## Which of the crystals of three elements reaches the wanted band gap?

The goal is a band gap of 6.1 eV, within 0.2 eV, among 16 crystals of three elements. We calculate candidates one by one with PBE in GPAW. All structures come from a prior relaxation with r2SCAN.

For each candidate we already know the mean atomic mass, as listed below.

\begin{tabular}{lrr}
\hline
candidate & structure & mean atomic mass (u) \\
\hline
TaNb3C4 & Pmmm & 63.5 \\
ZrTaN & P31m & 95.4 \\
Zr3HfO8 & Amm2 & 48.3 \\
Sn2TeS3 & C2 & 76.9 \\
AlGa2N3 & Imm2 & 34.7 \\
Mg3ZnSe4 & Cm & 56.8 \\
LiAsSe2 & P4/mmm & 60.0 \\
Si2CO6 & C222 & 18.2 \\
SnSiO4 & Pmma & 35.1 \\
SnPb5S6 & C2/m & 112.3 \\
MgZn2Se3 & Imm2 & 65.3 \\
Al2SiO5 & Cmcm & 20.3 \\
Zr2W3Si4 & C2/m & 94.0 \\
ZrSi3O8 & Fmm2 & 25.3 \\
Li2AgBi & F-43m & 82.7 \\
NaBiTe2 & P4/mmm & 121.8 \\
\hline
\end{tabular}

The choice of candidates follows earlier results for crystals of three elements, in which those with a higher mean atomic mass mostly show a smaller band gap.

The first candidate is LiAsSe2, and its band gap comes out as 0.0 eV. Since the value is too low, we try Si2CO6, which has a lower mean atomic mass (18.2 u). It gives 6.1 eV. This crystal matches the target of 6.1 eV, and the search ends.